At which strain along [100] under uniaxial stress does the volume per atom of LaYAl2O6 (I-42m) come to 10.38 Å³, within 0.01 Å³? This was answered with PBEsol calculations in Quantum ESPRESSO. Runs were possible only at -3.6, -2.4, -1.2 and 0 %.

A first calculation at 0 % returned 10.45 Å³. The last value came out too high. As stretching a crystal usually gives it more volume, the appropriate side was clear, and -1.2 % produced 10.38 Å³. This met the target: at -1.2 % the result was 10.38 Å³, after two runs.